For Ge (diamond), the aim is a longitudinal speed of sound of 7.89 km/s, within 0.20 km/s. The share of Ge replaced by Si is varied, and each setting is calculated with PBEsol in GPAW. Calculations are available only at 0, 37.5, 50, 87.5 and 100 %.

The search begins at 37.5 %, which yields 5.95 km/s. Since the value is too low and one run gives no trend, a further run follows at 87.5 %. It gives 7.90 km/s. With this value the target is reached within the tolerance. The search is complete.